Among 8 crystals that contain gallium, we look for one whose transverse speed of sound equals 3.22 km/s within 0.08 km/s. VASP 6.6.1 calculates the transverse speed of sound at the BEEF-vdW level for one candidate at a time. Below, the table shows the mean atomic mass already available for all candidates.

```
candidate	structure	mean atomic mass (u)
GaBAsP	R3m	47
YGaO3	cubic perovskite	41
AlGaIn2Sb4	P-4m2	102
GaFeCo2	Heusler	61
AlGaIr2	P4/mmm	120
LuGaO3	cubic perovskite	59
Y3GaO	Pm-3m	70
Zn3GaN4	P-43m	40
```

Earlier results for crystals that contain gallium show that a higher mean atomic mass mostly goes with a lower transverse speed of sound. This guides the choice of the next candidate.

Starting with GaBAsP, we obtain 3.98 km/s.

To bring the value down, we pick a crystal with a higher mean atomic mass, Y3GaO at 70 u. It gives 2.91 km/s.

Fitting a straight line to the last two points gives a mean atomic mass of roughly 63 u. Of the remaining crystals, GaFeCo2 comes closest at 61 u. It yields 3.17 km/s.

That result matches the target within the tolerance, and this crystal is the one the search looks for.